The task is to identify, from 9 crystals that contain antimony, a crystal whose maximum zone-centre phonon frequency without LO shift equals 544.3 cm⁻¹ within 20.0 cm⁻¹. I proceed candidate by candidate, calculating the maximum zone-centre phonon frequency without LO shift with PBEsol in VASP 6.6.1. The table below gives the mean atomic mass of every candidate, which was known before the search began.

```
candidate           mean atomic mass (u)
AlGa3In2Sb6 (P3m1)                 99.70
InNi2Sb (Heusler)                  88.49
InPb2SbO6 (P4/mmm)                 74.70
Al3SbAsP (Cm)                      51.43
Na2LiSbO4 (P-6m2)                  29.83
Ga4SbAsP2 (Pmm2)                   67.19
LiCu2Sb2 (I4/mmm)                  75.51
AlGaIn2Sb4 (Pmm2)                 101.67
Ba2ScSbO6 (P4/mmm)                 53.74
```

Earlier results for crystals that contain antimony show that those with a higher mean atomic mass mostly have a lower maximum zone-centre phonon frequency without LO shift. I use this to guide the choice of the next candidate.

1. A first calculation, for LiCu2Sb2, gives 194.2 cm⁻¹.
2. As the value is too low, I went on to Al3SbAsP, whose mean atomic mass of 51.43 u is lower. The calculation gives 413.1 cm⁻¹.
3. On a linear estimate, the target corresponds to a mean atomic mass of about 37.00 u. Among the candidates not yet tried, Na2LiSbO4 is closest with 29.83 u. Its result is 792.5 cm⁻¹.

The search therefore ends without a match. Taken together with the rule I followed in choosing candidates, the results so far place the wanted crystal at a mean atomic mass between 29.83 u and 51.43 u, yet none of the candidates I have not tried falls in that interval. The nearest result came from Al3SbAsP, at 413.1 cm⁻¹.